Picking a crystal by its basal-plane lattice thermal conductivity at 300 K from crystals of space group P-6m2

Here the search runs over crystals, not settings: 8 crystals of space group P-6m2, each calculated in turn with PET-MAD-S 1.6 in UPET, until one has a basal-plane lattice thermal conductivity at 300 K of 4.48 W/(m K) within 0.80 W/(m K).

We already have the mean atomic mass for all of them, as listed below.

| candidate | mean atomic mass (u) |
|---|---|
| BaLiBi | 118 |
| MgZnO2 | 30 |
| SiGe | 50 |
| BaLiP | 58 |
| Sc3AlN4 | 27 |
| KZnP | 45 |
| BaLiAs | 73 |
| KZnSb | 75 |

For crystals of space group P-6m2, earlier results suggest that the basal-plane lattice thermal conductivity at 300 K is mostly lower when the mean atomic mass is higher. We let this guide the search.

The first candidate is KZnP, with a basal-plane lattice thermal conductivity at 300 K of 9.81 W/(m K).

That is too high, so the next crystal should have a higher mean atomic mass: SiGe, with 50 u. It gives 91.56 W/(m K).

Against the rule of thumb, SiGe took us away from the target. The mean atomic mass alone does not decide the result, so the search goes on. To come down, we choose BaLiBi, whose mean atomic mass is higher, at 118 u. Its result is 4.14 W/(m K).

That is close enough to the target of 4.48 W/(m K), so this crystal is the answer.